Films that contain germanium: finding a crystal by its ionisation energy

We have 12 films that contain germanium. We want one whose ionisation energy is 8.860 eV, give or take 0.100 eV. Candidates are calculated one by one with HSE06@PBE in GPAW. The geometries come from an earlier relaxation with PBEsol.

Below is the band gap for each candidate. These values come from earlier calculations.

```
candidate          crystal structure                               film  band gap (eV)
GeSnN2(010)                     Ima2                             11.5 Å           1.19
HfGeO4(001)                   I4_1/a                             10.5 Å           5.61
ZnTl2GeSe4(100)                I-42m                              7.9 Å           1.35
Li2GeO3(100)                  Cmc2_1                              4.8 Å           5.47
Na3AlGeSe(010)                  Ima2                             13.8 Å           0.96
MgGeO3(100)                     Pnma                             10.3 Å           3.75
Si3GeCl(010)                       –  13 Å, H-capped, Cl at the surface           1.09
Ge2SnC3(010)                    Imm2                   10.0 Å, H-capped           2.78
MgGeN2(100)                   Pna2_1                              5.5 Å           2.74
GeC(10-10)                  wurtzite                   11.2 Å, H-capped           3.51
CaLi2GeO4(100)                 I-42m                              5.1 Å           5.17
GeSn2Te2Se(11-20)               P3m1                              6.4 Å           0.63
```

Earlier work on films that contain germanium helps here. In those crystals, the ionisation energy mostly rises as the band gap rises. So we pick candidates accordingly. Start with CaLi2GeO4(100). The calculated ionisation energy is 8.266 eV. The result is below the target. We move to HfGeO4(001), with a larger band gap of 5.61 eV. Its result is 8.867 eV. That is the crystal we wanted. It took two runs.